Which of these 16 crystals that contain titanium reaches a maximum zone-centre phonon frequency without LO shift of 229.26 cm⁻¹, to within 20.00 cm⁻¹? Candidates were calculated one by one, PBE in Quantum ESPRESSO 7.5.

For reference, here is the mean nearest-neighbour distance of every candidate, taken from earlier calculations:

```
candidate  structure  mean nearest-neighbour distance (Å)
TiSi2C3       P6_3mc                                1.921
TiMo            Cmmm                                2.679
RbNaTiF6       F-43m                                2.068
TiO2        P4_2/nmc                                1.892
TiSiC2        P6_3mc                                1.925
TiO2        I4_1/amd                                1.947
TiTaCo2       P4/mmm                                2.555
Ba2HfTiO6      Fm-3m                                2.197
BaTiO3          P4mm                                2.090
BaTiSO2           Pm                                2.114
TiC3O8          C2/m                                1.548
SrTi2PbO6       P4mm                                2.025
TiInF4         P-43m                                1.998
CaTiO3          Amm2                                1.968
CaTiO3          P4mm                                1.956
Ti3CN2         P-3m1                                2.127
```

For crystals that contain titanium, previous results show a trend: larger mean nearest-neighbour distance, mostly lower maximum zone-centre phonon frequency without LO shift. The choice of candidates follows it.

1. The first run, for BaTiSO2, gives 754.01 cm⁻¹.
2. Since the value is too high, a larger mean nearest-neighbour distance is needed. TiTaCo2, with 2.555 Å, gives 272.72 cm⁻¹.
3. Linear estimate from the last two points: mean nearest-neighbour distance about 2.595 Å. Nearest candidate left: TiMo at 2.679 Å. Result: 226.49 cm⁻¹.

That is close enough to 229.26 cm⁻¹ to be within the tolerance, so this crystal is the one sought.